My aim was a crystal with a band gap of 0.60 eV, within 0.05 eV, chosen from 12 films with (11-20) faces that contain nitrogen. I calculated each candidate's band gap in turn with r2SCAN in VASP 6.6.1.

I started from earlier calculations, which provide the mean nearest-neighbour distance of every candidate, as listed below.

| candidate | crystal structure | film | mean nearest-neighbour distance (Å) |
|---|---|---|---|
| B2PN(11-20) | R3m | 10.1 Å | 1.641 |
| ZnGeN2(11-20) | R3m | 8.0 Å | 1.846 |
| GdInN2(11-20) | R-3m | 3.5 Å | 2.144 |
| ScBN2(11-20) | P3m1 | 9.1 Å | 1.603 |
| NbN(11-20) | WC type | 5.9 Å | 2.115 |
| ZrHfN2(11-20) | P-6m2 | 4.7 Å | 2.105 |
| Sc3AlN4(11-20) | R-3m | 7.8 Å | 2.076 |
| ScCu2IN2(11-20) | P-6m2 | 6.5 Å | 2.074 |
| HfTaN2(11-20) | P-6m2 | 7.5 Å | 2.112 |
| TaN(11-20) | WC type | 10.2 Å | 2.166 |
| AlBN2(11-20) | R3m | 8.5 Å | 1.591 |
| AlBSbN(11-20) | P3m1 | 5.1 Å | 1.760 |

Among films with (11-20) faces that contain nitrogen, earlier results suggest that a larger mean nearest-neighbour distance mostly goes with a smaller band gap. That gave me a way to choose. First up is ScBN2(11-20), with a band gap of 1.32 eV. Since the value is too high, I chose ZnGeN2(11-20), with a mean nearest-neighbour distance of 1.846 Å, which is larger. The result is 0.59 eV. That value is what I was looking for, so the search ends with this crystal.